## Adjusting biaxial strain in the (0001) plane to reach a target mean nearest-neighbour distance for GaIn3O6 (R3)

To identify the biaxial strain in the (0001) plane giving a mean nearest-neighbour distance of 2.0564 Å (tolerance 0.0020 Å) for GaIn3O6 (R3), we performed r2SCAN+D3(BJ) calculations in the unnamed plane-wave code at several settings. Runs are available at -1.2, 0, +1.2 and +2.4 % and at no other settings.

A calculation at 0 % gives a value of 2.0396 Å. The current value is too low. As stretching a crystal usually moves its atoms apart, the appropriate next setting is +2.4 %, and this yields 2.0636 Å.

From the last two runs, a linear estimate puts the target at approximately +1.7 %. At +1.2 %, the closest available setting, the value is 2.0513 Å. Between the neighbouring settings +1.2 % and +2.4 % the result passes through the target of 2.0564 Å, but neither setting itself comes within the tolerance. The best available result is therefore that for +1.2 %, 2.0513 Å. On a linear interpolation, the target corresponds to about +1.7 %.